The density of ScS (rock salt) is to be brought to 4.28 g/cm³, with a tolerance of 0.04 g/cm³, by varying the share of S replaced by N. All values are obtained from PBEsol calculations in Quantum ESPRESSO. Only a limited set of settings is available for the calculations, namely 0, 25, 50, 75 and 100 %.

A first run is made at 25 %, and a value of 3.86 g/cm³ is obtained. As the result lies too low and one run gives no direction, a second calculation is carried out at 75 %. It yields 4.18 g/cm³. If the last two points are joined by a straight line, the target is met at roughly 91 %. At 100 %, the nearest setting that can be used, the result is 4.40 g/cm³. Between 75 % and 100 %, which are neighbours among the available settings, the result passes through 4.28 g/cm³. Neither value is within the tolerance, however. The setting 75 % comes closest, giving 4.18 g/cm³. If a straight line is drawn between the two results, the target is met at about 86 %.